### Finding a target elastic constant C44 among crystals that contain oxygen

Among 15 crystals that contain oxygen, the search looks for one with an elastic constant C44 of 22.71 GPa (within 5.00 GPa). Each candidate is calculated separately with vdW-DF-C09 in SIESTA 5.4.2. For each candidate, the volume per atom is already known from previous calculations. These values are listed below.

| candidate | structure | volume per atom (Å³) |
|---|---|---|
| CdMoSiO6 | P312 | 11.17 |
| La2O3 | P-3m1 | 16.02 |
| TiO2 | Pa-3 | 9.52 |
| YGaO3 | cubic perovskite | 11.07 |
| Sr2PbO4 | I4/mmm | 16.47 |
| LuGaO3 | cubic perovskite | 10.89 |
| HfTiPb2O6 | P4/mmm | 13.08 |
| Ba2CaWO6 | I4/m | 14.70 |
| Ca2SO | P4/mmm | 18.52 |
| HfO2 | I4_1/amd | 13.92 |
| LaScO3 | P-6m2 | 18.46 |
| BaPbO3 | cubic perovskite | 16.20 |
| Li2VSbO6 | R-3 | 9.93 |
| Li2SbPO6 | R-3 | 9.06 |
| IrO2 | Pa-3 | 9.61 |

Within crystals that contain oxygen, previous results show an opposite trend between the two properties: as the volume per atom increases, the elastic constant C44 mostly decreases. The next candidate is chosen with this in mind. First, Sr2PbO4 is calculated. Its elastic constant C44 is 47.74 GPa. The last result is too high, so a crystal with a larger volume per atom is next: LaScO3, whose volume per atom is 18.46 Å³. It gives 22.57 GPa. This crystal meets the target of 22.71 GPa, which ends the search.